Among 11 crystals that contain zinc, I looked for one with a minimum direct gap of 3.614 eV to within 0.100 eV. The calculations were done with HSE06 in the unnamed code, one candidate at a time. The crystal structures were relaxed beforehand with a different method, PBE.

We already know the mean atomic mass of all the candidates. They are listed here:

```
candidate	structure	mean atomic mass (u)
ZnSn2Te2Se	P3m1	106.2
MgZnTe2	P3m1	86.2
MgZnO2	Cm	30.4
Zn2Cd2Te3Se	R3m	102.2
ZnCd3O4	C2/m	58.3
Mg3Zn2O5	Immm	28.4
Zn6GeO7	C2/m	41.2
Mg3ZnHg2Te6	P3m1	108.8
ZnBe3Hg2Te6	P3m1	104.9
Cu2ZnSnS4	I-42m	54.9
TiZnO3	Pna2_1	32.2
```

In earlier results for crystals that contain zinc, the ones with a higher mean atomic mass were mostly the ones whose minimum direct gap was smaller, and that guided the order of the search.

Starting with Zn6GeO7, the result was 2.614 eV.

The result lies below the target. The next candidate was MgZnO2, with a lower mean atomic mass of 30.4 u, and it gave 3.553 eV.

Since that is close enough to 3.614 eV, this crystal is the one the search was meant to find, and the search ends after two runs.